Our goal is a net spin moment per atom of 0.66 μB, within 0.04 μB, among 8 films that contain palladium. We compute the net spin moment per atom of one candidate after another with PBEsol in Quantum ESPRESSO.

We already know the density of states near the Fermi level of each candidate from previous calculations. The values are as follows.

```
candidate      crystal structure                     film  DOS within 0.2 eV of the Fermi level (states/eV per atom)
CoNiPd2(110)                Pmmm                    8.5 Å                                                      1.405
Ni3PdPt2(100)                  –   8 Å, Pt at the surface                                                      1.495
Co2Pd3(001)                    –  10 Å, Co at the surface                                                      1.281
CoNiPd(11-20)               P3m1                    5.2 Å                                                      1.203
Ni4PdPt(110)                   –   8 Å, Pd at the surface                                                      1.678
FeCoPd(0001)                   –  12 Å, Pd at the surface                                                      0.826
Co6Pd(100)                  C2/m                   11.8 Å                                                      1.163
Co3Pd(100)                  Imm2                    5.1 Å                                                      1.249
```

Earlier results on films that contain palladium point to a trend: where the density of states near the Fermi level is higher, the net spin moment per atom is mostly smaller. This trend guides the choice.

The first candidate is Co2Pd3(001). It gives 1.02 μB.

The value is too high. Next comes Ni3PdPt2(100), whose density of states near the Fermi level of 1.495 states/eV per atom is higher, and it gives 0.49 μB.

A linear estimate from the last two results points to a density of states near the Fermi level of about 1.426 states/eV per atom. We take CoNiPd2(110), at 1.405 states/eV per atom the closest remaining candidate, and obtain 0.87 μB.

With a target of 0.66 μB, the results and the search rule bound the density of states near the Fermi level below by 1.405 states/eV per atom and above by 1.495 states/eV per atom. No untried candidate lies within these bounds, so the search stops after three runs without a result. The closest result is that of Ni3PdPt2(100), 0.49 μB.